Search for a specified Young's modulus in crystals of space group Fm-3m

The aim is to find, among 11 crystals of space group Fm-3m, one whose Young's modulus equals 137 GPa within 9 GPa. Candidates are calculated one at a time with PBEsol, using VASP 6.6.1.

The following table lists the volume per atom of the candidates, taken from earlier calculations.

| candidate | volume per atom (Å³) |
|---|---|
| Sr2FeH6 | 11.01 |
| TiSnPb2O6 | 12.78 |
| Ba2AlSbO6 | 12.55 |
| Na6AgAuO2 | 19.12 |
| K2MgZnF6 | 13.00 |
| Ca2FeH6 | 9.25 |
| Rb2SnBr6 | 33.34 |
| LaLuAl2O6 | 10.27 |
| Cs2AgAsCl6 | 27.24 |
| Mg2FeH6 | 7.07 |
| Ba2NbAlO6 | 12.48 |

For crystals of space group Fm-3m, earlier results indicate that the Young's modulus is mostly lower where the volume per atom is larger. This trend guides the search. As the first candidate, Na6AgAuO2 has a Young's modulus of 51 GPa. To raise the result, we select Ba2AlSbO6, with a smaller volume per atom of 12.55 Å³. Its value is 256 GPa. The value is too high. We therefore turn to K2MgZnF6, whose volume per atom is larger at 13.00 Å³, and obtain 105 GPa. Since the result falls short of the target, the next candidate has a smaller volume per atom. This is TiSnPb2O6 (12.78 Å³), which gives 133 GPa. It is the crystal that was looked for, and the search ends here.